Screening crystals of space group R32 that contain oxygen for a given Young's modulus

Search over 10 crystals of space group R32 that contain oxygen for a Young's modulus of 244.7 GPa, to within 6.0 GPa. Calculations: SevenNet-l3i5 in SevenNet, one crystal at a time.

Previously calculated formation energy per candidate:

```
candidate,formation energy (eV/atom)
HgSiO3,-1.372
LaIn3B4O12,-2.300
ScInO3,-2.527
RbMg2BO3F2,-2.809
Sc3AlO6,-3.352
HgPbO3,-0.572
ScGaO3,-2.633
ScAlO3,-3.187
CdPbO3,-0.949
NaLiTa2O6,-2.656
```

Within crystals of space group R32 that contain oxygen, earlier results suggest that a higher formation energy mostly means a lower Young's modulus. Candidates picked with that in mind.

Run 1: ScGaO3, with a Young's modulus of 196.7 GPa. Going to a lower formation energy because the value is too low: ScAlO3, formation energy −3.187 eV/atom, result 247.4 GPa. This crystal meets the target of 244.7 GPa. Search ended after two runs.